Target: a mean nearest-neighbour distance of 1.749 Å for Ge2N2O (Cmc2_1), within 0.006 Å. The share of Ge replaced by Si is varied in PBE runs with Quantum ESPRESSO 7.5. Settings are limited to 0, 25, 50, 75 and 100 %.

At 0 %, the first run gives 1.806 Å. Because the first run already sits at the end of the available range and its result is too high, the search continues on the one remaining side with 50 %, which yields 1.708 Å.

The linear estimate from the last two runs is about 29 %, so the next run is at 25 %, the nearest setting: 1.747 Å. This meets the target of 1.749 Å within tolerance, and no further runs are needed.

Below are all runs from this page, in the order they were made.

| share replaced (%) | mean nearest-neighbour distance (Å) |
|---|---|
| 0 | 1.806 |
| 50 | 1.708 |
| 25 | 1.747 |